### Search over biaxial strain in the (001) plane for a target in-plane stress in Ge2SnO6 (C2)

We have been determining, by calculation with r2SCAN in GPAW, which biaxial strain in the (001) plane gives Ge2SnO6 (C2) an in-plane stress of -1.1 GPa to within 0.1 GPa. Our runs are restricted to -2.4, -1.2, +1.2 and +2.4 %, which means any answer must come from among these points.

At -2.4 %, the first calculation returned -1.4 GPa. The value obtained so far was too low, and since more stretching needs more tensile stress, the search moved to +1.2 %, which gave 0.6 GPa. The target therefore lies between the results at -2.4 % and +1.2 %, so we ran next at -1.2 %, which lies between them, and obtained -0.7 GPa. The search ended without a setting that meets the tolerance. The target of -1.1 GPa lies between the results for the neighbouring settings -2.4 % and -1.2 %, but neither comes close enough, and the nearer of the two is -2.4 % with -1.4 GPa. A straight line between the two results reaches the target at about -1.9 %.